For HfSe2 (CdI2 type), we look for the biaxial strain in the (0001) plane at which the band gap equals 0.32 eV within a tolerance of 0.01 eV. The answer is found by running PBE+D3(BJ) calculations in GPAW 26.7.0 at several settings. Calculations in this data set can be run only at -3, 0, +1.5 and +3 %, and no intermediate settings are available.

The search begins at 0 %, where the result is 0.24 eV. Because the value falls short of the target and the right direction cannot be told from a single run, a second run is placed at +1.5 %, with the result 0.30 eV. That step moved toward the target without reaching it. Going further in the same direction, the run at +3 % gives 0.36 eV. No setting met the tolerance. +1.5 % and +3 % are neighbouring settings whose results lie on either side of the target of 0.32 eV, but neither comes close enough. The closer of the two is +1.5 %, with 0.30 eV, and a straight line between the two results reaches the target at about +2.0 %.